The task is to pick, from 8 crystals of space group Cm, one with an effective electron mass of 0.33 mₑ, allowing 0.01 mₑ either way. The effective electron mass of each candidate is calculated with PW91 in GPAW, one at a time. The structures themselves come from an earlier relaxation with PBEsol, not from the method used for the properties.

The following table gives, for each candidate, the band gap found in earlier calculations.

```
candidate	band gap (eV)
Hg3PbTe2Se2	0.33
Cd3PbTe2Se2	0.83
GaAl3N4	3.58
Mg3PbTe2Se2	1.67
Zn2Cd2SeS3	1.14
Al2In4As5P	0.42
Zn3PbTe2Se2	0.81
Al3InSn2O8	1.28
```

Among crystals of space group Cm, earlier results show that the effective electron mass is mostly larger when the band gap is larger. This guided which candidate we tried. First we calculate Hg3PbTe2Se2, which gives 0.14 mₑ. Since we are below the target, we look for a larger band gap. For Al3InSn2O8 it is 1.28 eV, and the result is 0.33 mₑ. With this result the crystal meets the requirement, and the search stops.